This brief records a search for the biaxial strain in the (0001) plane that brings the band gap of InAlN2 (R-3m) to 1.871 eV, to within 0.010 eV, using PBE+SOC as implemented in FLEUR. The crystal structures had been relaxed beforehand with PBEsol. The runs were restricted to -0.5, 0, +0.5 and +1 %, and no other settings can be evaluated.

The first run, at 0 %, gives 1.953 eV. A second run is needed to find the direction, the first value being too high. It is made at +1 % and gives 1.797 eV. A linear estimate from the last two results places the target near +0.53 %. At +0.5 %, the closest setting available, the value is 1.877 eV. The value is sufficiently close to the target of 1.871 eV, and the search is complete after three runs.